The cohesive energy we want: a search through crystals of two elements

The task is to find, among 10 crystals of two elements, one whose cohesive energy is 3.7 eV/atom, within 0.1 eV/atom. I calculate candidates one by one with PBEsol in the unnamed code. Earlier calculations give the volume per atom for each candidate, listed below.

| candidate | structure | volume per atom (Å³) |
|---|---|---|
| Ag2S | Cmcm | 19.4 |
| Be5Au | F-43m | 9.3 |
| SnSe | Cmcm | 25.5 |
| MoS2 | P-3m1 | 17.4 |
| NiO2 | R-3m | 11.0 |
| BaF2 | Pnma | 17.5 |
| TiS2 | Fd-3m | 18.6 |
| AlCl3 | C2/m | 24.2 |
| ScAu | CsCl type | 18.9 |
| Ta2H | C222 | 12.7 |

For crystals of two elements, earlier results show the cohesive energy mostly falling as the volume per atom rises. I use this to pick the next candidate.

First comes NiO2. Its cohesive energy is 4.8 eV/atom. Too high, so I move to a larger volume per atom. BaF2 has 17.5 Å³ and comes out at 5.5 eV/atom. The value for BaF2 moves away from the target, which shows that the volume per atom is not the whole story. Since the result lies above the target, I pick SnSe, whose volume per atom is larger at 25.5 Å³. It gives 3.7 eV/atom. It falls within the tolerance, so this crystal is the one, found after three runs.